Target: a maximum zone-centre phonon frequency without LO shift of 242.1 cm⁻¹, within 20.0 cm⁻¹, among 12 crystals of space group R3m. Each candidate is calculated in turn using MACE-MPA-0 in MACE.

The mean nearest-neighbour distance of each candidate, from earlier calculations, is listed below.

| candidate | mean nearest-neighbour distance (Å) |
|---|---|
| RbLiTaNbO6 | 2.01 |
| Al4GaAs4P | 2.45 |
| Al3Ga5As4P4 | 2.42 |
| Pb5TeSeS3 | 3.07 |
| MgAlGa3CdSe8 | 2.59 |
| Al2Cd3O6 | 2.04 |
| ZrHfPb2O6 | 2.13 |
| Mg2Pb3SeS4 | 2.82 |
| Mg2ZnCdTe4 | 2.78 |
| LiBTe2 | 2.34 |
| Al2In3As4P | 2.52 |
| Zr3Ti4N7 | 2.19 |

Among crystals of space group R3m, a larger mean nearest-neighbour distance has mostly gone with a lower maximum zone-centre phonon frequency without LO shift in earlier results. The choice follows this.

1. A first calculation, for LiBTe2, gives 545.4 cm⁻¹.
2. Above target. Next is Mg2ZnCdTe4, whose mean nearest-neighbour distance is larger, at 2.78 Å. It returns 254.3 cm⁻¹.

The result is close enough to the target, and the search among crystals stops here.